Matching a wanted volume per atom within crystals of space group Pnma

The target is a volume per atom of 13.32 Å³, within 0.10 Å³. The candidates are 9 crystals of space group Pnma. Each is calculated in turn with rigid-ion Morse in LAMMPS.

We already know the mean atomic mass of every candidate. The table lists these values.

```
candidate,mean atomic mass (u)
SrSnO3,51
Al2GeO5,26
CaTiO3,27
MgSnO3,38
CaSnO3,41
Li2O,10
ZnGeO3,37
Mg2SiO4,20
MgTiO3,24
```

For crystals of space group Pnma, mean atomic masses and volumes per atom mostly rise together in earlier results. So a higher mean atomic mass points to a larger volume per atom. The choice follows this rule.

We start with CaSnO3. The result is 12.32 Å³.

The value is too low. We choose SrSnO3, whose mean atomic mass is higher, at 51 u. It returns 13.36 Å³.

This crystal is the one we were looking for. The search ends.